### Which of the crystals of space group C2 has the required maximum zone-centre phonon frequency without LO shift?

The task is to find, among 13 crystals of space group C2, a crystal whose maximum zone-centre phonon frequency without LO shift is 850.67 cm⁻¹ within 30.00 cm⁻¹. Each candidate is calculated in turn with SevenNet-l3i5, using SevenNet 0.13.0. The table lists the candidates together with their mean atomic masses, which are already known.

| candidate | mean atomic mass (u) |
|---|---|
| HfSn3Se2S6 | 73.7 |
| ScInSi2O7 | 29.8 |
| TiTaSi3Ge | 64.3 |
| SiGeO4 | 27.5 |
| ScAlN2O8 | 19.0 |
| GeSe4C | 66.8 |
| Si2GeSn3N8 | 42.6 |
| Lu2TaNbO8 | 62.6 |
| Zr3Hf3Ti2O16 | 48.4 |
| Si5Ge6Sn | 57.9 |
| LaLuNb2O8 | 52.3 |
| HfSiO4 | 45.1 |
| LaScNb2O8 | 41.5 |

Among crystals of space group C2, a higher mean atomic mass has mostly gone with a lower maximum zone-centre phonon frequency without LO shift in earlier results, and this guides which candidate to try. Starting with TiTaSi3Ge, the calculation gives 412.64 cm⁻¹. Too low, so a lower mean atomic mass is wanted. We take LaScNb2O8 (41.5 u), which yields 772.93 cm⁻¹. The target has not been reached, and so the next choice is ScInSi2O7, with a lower mean atomic mass (29.8 u). This gives 1101.63 cm⁻¹. The search closes without a result. Both the rule used to choose candidates and the values computed so far point to a mean atomic mass in the interval from 29.8 u to 41.5 u, and no candidate left untested lies in it. Of the crystals examined, LaScNb2O8 came closest, at 772.93 cm⁻¹.